**A step-by-step search among crystals of space group P-4m2 that contain selenium for a target transverse speed of sound**

Here is our question. Which of 11 crystals of space group P-4m2 that contain selenium has a transverse speed of sound of 1.5 km/s, within 0.1 km/s? We calculate the transverse speed of sound for one candidate at a time, using PET-MAD-S 1.6 in UPET. We already know the mean atomic mass of each candidate. They are shown in the table below.

| candidate | mean atomic mass (u) |
|---|---|
| GaCuSe2 | 73 |
| Hg4Te3Se | 158 |
| ZnCdSe2 | 84 |
| Sr2CdSe2F2 | 69 |
| Ca2CdSe2F2 | 56 |
| Ba2CdSe2F2 | 83 |
| InCuSe2 | 84 |
| MgZnSe2 | 62 |
| MgHgSe2 | 96 |
| MgCu2Se2 | 62 |
| HgCdSe2 | 118 |

Earlier results for crystals of space group P-4m2 that contain selenium show a trend. Those with a higher mean atomic mass mostly have a lower transverse speed of sound. We use this to guide our choice.

We start with Ca2CdSe2F2. The calculation gives 2.5 km/s.

This result is too high. So we pick a crystal with a higher mean atomic mass. We choose HgCdSe2, whose mean atomic mass is 118 u. It gives 1.4 km/s.

So this crystal matches the target of 1.5 km/s. We can stop the search now.